This section searches 11 crystals that contain carbon for a Young's modulus of 212.4 GPa within 10.0 GPa. Each candidate is calculated in turn with PET-OMAD-S in UPET. Previous calculations already determine the formation energy for every candidate, which the table summarises.

```
candidate     structure  formation energy (eV/atom)
HfNbSiC             R3m                     -0.6691
Ta4NbC5          I4/mmm                     -0.6788
HfTi3CN3            R3m                     -1.7138
Ta2NbC3            Immm                     -0.6730
ZrTa3C4            C2/m                     -0.7953
Ta2NbSi3C6         P3m1                      0.0405
Ta4VC5             R-3m                     -0.6407
Ti2NbCN2           P3m1                     -1.4713
Ge2Pb2C              Cm                      0.5937
Si2SnC             Pmm2                      0.4446
TaC         zinc blende                     -0.0676
```

Earlier results establish a rule that holds for crystals that contain carbon: as the formation energy rises, the Young's modulus mostly falls. This rule steers the search. We calculate Ti2NbCN2 first and obtain 401.9 GPa. The result is too high. A higher formation energy points to Ta4VC5, with -0.6407 eV/atom, and the calculation gives 424.6 GPa. Contrary to the rule of thumb, Ta4VC5 takes the result further from the target, which shows that the formation energy is not all that counts. Since the result is too high, the next candidate has a higher formation energy. We choose Si2SnC (0.4446 eV/atom) and obtain 78.5 GPa. Drawing a straight line through the two latest results, we expect the target at a formation energy of about 0.0247 eV/atom. We take Ta2NbSi3C6, at 0.0405 eV/atom the closest left, and obtain 216.5 GPa. We reach the target with Ta2NbSi3C6, at 216.5 GPa, after four runs.